Which of 15 crystals of space group R3m that contain antimony has a density of 5.965 g/cm³, within 0.060 g/cm³? We calculate the density for one candidate at a time, using PBE in VASP. Each candidate comes with a known mean atomic mass, as listed here.

<table>
<tr><th>candidate</th><th>mean atomic mass (u)</th></tr>
<tr><td>In5Sb4As</td><td>113.61</td></tr>
<tr><td>Al2Ga3Sb3N2</td><td>65.64</td></tr>
<tr><td>GaInSbAs</td><td>95.31</td></tr>
<tr><td>AlBSb2</td><td>70.33</td></tr>
<tr><td>AlIn3Sb3As</td><td>101.46</td></tr>
<tr><td>B2SbN</td><td>39.35</td></tr>
<tr><td>AlInBiSb</td><td>118.14</td></tr>
<tr><td>Al3GaIn4Sb4As4</td><td>87.29</td></tr>
<tr><td>CuSbTe2</td><td>110.13</td></tr>
<tr><td>Al2In3Sb2As3</td><td>86.67</td></tr>
<tr><td>GaSbAs2</td><td>85.33</td></tr>
<tr><td>GaB3Sb2P2</td><td>50.95</td></tr>
<tr><td>In4AuSb5</td><td>126.50</td></tr>
<tr><td>Ga2Sb3AsP4</td><td>70.35</td></tr>
<tr><td>AlSbAs2</td><td>74.65</td></tr>
</table>

For crystals of space group R3m that contain antimony, earlier results suggest a pattern. Where the mean atomic mass is higher, the density is mostly higher as well. We let this guide the search.

Our first calculation is for B2SbN. The density is 5.314 g/cm³. The result falls short of the target. So we look for a higher mean atomic mass and take AlBSb2, with 70.33 u. Its result is 4.821 g/cm³. The result for AlBSb2 moved away from the target, against the rule of thumb. So the mean atomic mass is not all that matters. The search goes on. We are below the target, so the next crystal should have a higher mean atomic mass. AlInBiSb fits, with 118.14 u, and gives 5.623 g/cm³. We are below the target, so the next crystal should have a higher mean atomic mass. In4AuSb5 fits, with 126.50 u, and gives 6.001 g/cm³. This crystal meets the target of 5.965 g/cm³. The search took four runs.